Goal: an ionisation energy of 7.9 eV (tolerance 0.1 eV) for CdHClO (P6_3mc), by adjusting the thickness of a film with (11-20) faces. Method: r2SCAN+rVV10 in the unnamed plane-wave code. Structural relaxation was done separately, with r2SCAN, before these runs. In this setup, runs are possible only at 3.7, 5.5, 7.3 and 9.1 Å.

I started at 9.1 Å and obtained 7.3 eV.

Because the first result was too low at the extreme setting, only one side of the range is left to search. I took 5.5 Å next and obtained 7.6 eV.

The direction was right, the step too small. At 3.7 Å I obtained 7.8 eV.

The result lies within the tolerance of the target, so no further runs are needed.